The task: among 12 crystals of three elements, find one with a mean nearest-neighbour distance of 2.56 Å, give or take 0.03 Å. Each candidate is calculated separately with LDA, using CP2K. Each candidate's mean atomic mass is known in advance and listed here.

| candidate | structure | mean atomic mass (u) |
|---|---|---|
| SiGe2Sn | I-42d | 73 |
| ZnGeN2 | P3m1 | 42 |
| Ga2InSb3 | P3m1 | 103 |
| Si3Sn3N8 | Cc | 39 |
| Zn2HgSe3 | I2_12_12_1 | 95 |
| Cd4TeS3 | Pmm2 | 84 |
| AlInP2 | P-4m2 | 51 |
| AlPO4 | Pnma | 20 |
| Cs2HF | P4/mmm | 71 |
| CuBiO2 | Pma2 | 76 |
| Zn3SeS2 | I-4m2 | 57 |
| Si7SnC8 | Cm | 26 |

Earlier results for crystals of three elements show that those with a higher mean atomic mass mostly have a larger mean nearest-neighbour distance. We use this to guide the choice. The first candidate is AlPO4. Its mean nearest-neighbour distance comes out as 1.57 Å. Since the result is too low, Cd4TeS3 comes next. Its mean atomic mass of 84 u is higher. The calculation gives 2.55 Å. That matches the target of 2.56 Å, so the search ends with this crystal.